Lattice parameter a of ZrTaPb2O6 (P4/mmm) as a function of pressure

The aim is to find the pressure for which ZrTaPb2O6 (P4/mmm) has a lattice parameter a of 5.742 Å, with a tolerance of 0.007 Å. Each run is a calculation with PBEsol in VASP 6.6.1. Keep in mind that runs exist for 0, 4, 8 and 12 GPa only.

The search begins with a run at 0 GPa. The result is 5.796 Å.

At this point the result is too high. It is known that pressure usually shortens the lattice parameters. The search therefore continues with 4 GPa, and the value becomes 5.756 Å.

The value moved toward the target, though not far enough. A run further on, at 8 GPa, gives 5.719 Å.

Neither 4 GPa nor 8 GPa, which are adjacent settings, gives a result within the tolerance, although 5.742 Å falls between their results. Of the two, 4 GPa is closer, with 5.756 Å. A linear estimate places the crossing at about 5.5 GPa.